Goal: find the biaxial strain in the (001) plane at which the density of states near the Fermi level of NbV2In (Ama2) equals 1.225 states/eV per atom to within 0.010 states/eV per atom. Method: revTPSS calculations in VASP. The crystal structures were relaxed beforehand with a different method, PBE. Runs can be done at -1.5, -0.75, 0, +0.75 and +1.5 %, and at no other setting.

The first run, at +0.75 %, gives 1.317 states/eV per atom.

The result is too high, and one point does not give a direction. A second run at −0.75 % gives 1.199 states/eV per atom.

The target lies between the results at −0.75 % and +0.75 %. So the next run is at 0 %, which lies between them. It gives 1.255 states/eV per atom.

Here the search stops without success. The closest result is 1.199 states/eV per atom, from −0.75 %. It is one of two neighbouring settings, −0.75 % and 0 %, whose results lie on either side of the target of 1.225 states/eV per atom. Neither is within the tolerance. A straight line between these two results meets the target at about −0.40 %.